## Searching crystals of space group P4_2/mbc for a target lattice parameter c

We search 14 crystals of space group P4_2/mbc for a lattice parameter c of 5.481 Å, within 0.030 Å, calculating one candidate at a time with PBE+U in VASP 6.6.1.

The table below gives the known mean atomic mass of every candidate.

```json
[
  {"candidate": "CoBi2O4", "mean atomic mass (u)": 77.27},
  {"candidate": "CoSb2O4", "mean atomic mass (u)": 52.35},
  {"candidate": "VGe2O4", "mean atomic mass (u)": 37.17},
  {"candidate": "MnAs2O4", "mean atomic mass (u)": 38.40},
  {"candidate": "VPb2O4", "mean atomic mass (u)": 75.62},
  {"candidate": "NiSb2O4", "mean atomic mass (u)": 52.32},
  {"candidate": "CoP2O4", "mean atomic mass (u)": 26.41},
  {"candidate": "FeSb2O4", "mean atomic mass (u)": 51.91},
  {"candidate": "VPd2O4", "mean atomic mass (u)": 46.83},
  {"candidate": "NiBi2O4", "mean atomic mass (u)": 77.24},
  {"candidate": "MnSb2O4", "mean atomic mass (u)": 51.78},
  {"candidate": "NiAs2O4", "mean atomic mass (u)": 38.93},
  {"candidate": "VSn2O4", "mean atomic mass (u)": 50.34},
  {"candidate": "CoAs2O4", "mean atomic mass (u)": 38.97}
]
```

Previous work on crystals of space group P4_2/mbc shows that their mean atomic masses and lattice parameters c mostly increase together, which guides the selection. Starting with CoSb2O4, we obtain a lattice parameter c of 6.106 Å. Too high. The next candidate should have a lower mean atomic mass, so we take CoP2O4 (26.41 u). Its result is 5.487 Å. This crystal is therefore the one sought, and the search ends after two runs.